The aim is to find the biaxial strain in the (0001) plane at which RbLaS2 (R-3m) has a density of 3.93 g/cm³, to within 0.01 g/cm³. Calculations were carried out with WC in GPAW. The setting may take the values -2, -1, 0, +1 and +2 % and no others.

The search begins at 0 %, where the result is 4.03 g/cm³. The result up to this point is too high. Given that stretching a crystal usually lowers its density, the setting +2 % is taken next, and it gives 3.93 g/cm³. As this lies within the tolerance around the target value, 3.93 g/cm³, the search stops here after two runs.